**Target density of states near the Fermi level: candidates among crystals that contain niobium**

Which of 16 crystals that contain niobium has a density of states near the Fermi level of 0.553 states/eV per atom, within 0.050 states/eV per atom? We calculate the density of states near the Fermi level one candidate at a time with PBE in VASP.

Earlier calculations give the mean nearest-neighbour distance of each candidate:

| candidate | mean nearest-neighbour distance (Å) |
|---|---|
| TaNbVC2 (R3m) | 2.15 |
| Ti3NbSi4 (Pm) | 2.49 |
| TiNbSi2Ge2 (F222) | 2.59 |
| ScNb (R-3m) | 3.06 |
| HfNbGe2 (R-3m) | 2.66 |
| ZrNbPb2O6 (I4mm) | 2.15 |
| Hf2Ti2NbC5 (R3m) | 2.23 |
| NbAlW3N5 (P3m1) | 2.17 |
| NbMo3 (Cmmm) | 2.73 |
| Ba2TaNbO6 (P4/mmm) | 2.22 |
| TaNb4C5 (R-3m) | 2.24 |
| NbCrO4 (Cmmm) | 1.99 |
| Ti2NbMoN4 (P3m1) | 2.15 |
| Cs2NbAsP (Immm) | 2.90 |
| Nb2CO (R-3m) | 2.21 |
| TaNb (R-3m) | 2.92 |

For crystals that contain niobium, earlier results link a larger mean nearest-neighbour distance to a higher density of states near the Fermi level in most cases. Candidates are picked with this in mind. First, TaNbVC2: the result is 0.399 states/eV per atom. The result falls short of the target. We move to a larger mean nearest-neighbour distance and take Hf2Ti2NbC5 (2.23 Å), which yields 0.233 states/eV per atom. Against the rule of thumb, Hf2Ti2NbC5 took the value further from the target. The mean nearest-neighbour distance alone does not decide the outcome, and we go on. Since the value is below the target, we turn to Ti3NbSi4, with a larger mean nearest-neighbour distance of 2.49 Å. It returns 0.485 states/eV per atom. A straight line through the last two results puts the target at a mean nearest-neighbour distance of about 2.56 Å. Of the remaining candidates, TiNbSi2Ge2 comes nearest (2.59 Å), and it gives 0.295 states/eV per atom. Contrary to the rule of thumb, the result for TiNbSi2Ge2 is further from the target. So the mean nearest-neighbour distance does not fully determine the outcome. The search goes on. To raise the value, the next candidate has a larger mean nearest-neighbour distance. This is NbMo3 at 2.73 Å, giving 0.513 states/eV per atom. This is within the tolerance, so this crystal is the one sought.